In this section, the biaxial strain in the (001) plane was sought at which the band gap of GaInTeS (Pm) reached 0.86 eV to within 0.01 eV. The runs were made with PBE in GPAW 26.7.0. Only the settings 0, +0.8, +1.6 and +2.4 % were open to calculation.

At 0 %, the first calculation yielded 1.00 eV. The first run used the extreme setting at one end of the available range, and its value was already too high. Only settings on one side of it could therefore bring the value down, and the next run used +1.6 %, which gave 0.86 eV. The result was therefore close enough to the target of 0.86 eV, and no further runs were made.